# Finding the pressure that gives Na4MnSN2 (P4/mmm) a target change in volume per atom

Using r2SCAN in VASP 6.6.1, we looked for the pressure at which the change in volume per atom of Na4MnSN2 (P4/mmm) equals −7.89 % to within 0.30 %. The settings open to us are 1.5, 3, 4.5 and 6 GPa, and no runs are possible in between.

The search begins at 1.5 GPa, where the value is −2.73 %.

Since the extreme setting we began with gave a value that was too high, the search could only proceed in one direction. Running 3 GPa next gave −4.55 %.

The linear estimate from the last two runs is about 5.8 GPa. The closest setting we can use is 6 GPa, which yields −7.94 %.

That is close enough to the target of −7.89 %, and no further runs are needed.